Target: a density of 3.457 g/cm³ for VGaS4 (Cmcm), within 0.008 g/cm³. Setting: biaxial strain in the (001) plane. Method: PET-OMAD-S in UPET. For this, the options are -1.6, -0.8, 0, +0.8 and +1.6 %, with nothing outside that list.

The search opens with a run at 0 %. The result is 3.370 g/cm³. The value so far is too low. Since stretching a crystal usually lowers its density, the next run uses -0.8 %, which gives 3.417 g/cm³.

Drawing a straight line through the last two results puts the target near -1.48 %. We run the nearest available setting, -1.6 %, and get 3.457 g/cm³. This result is within tolerance, and the search is done.

The table below lists every run described above, in the order in which it was made.

```
strain (%)  density (g/cm³)
0                     3.370
-0.8                  3.417
-1.6                  3.457
```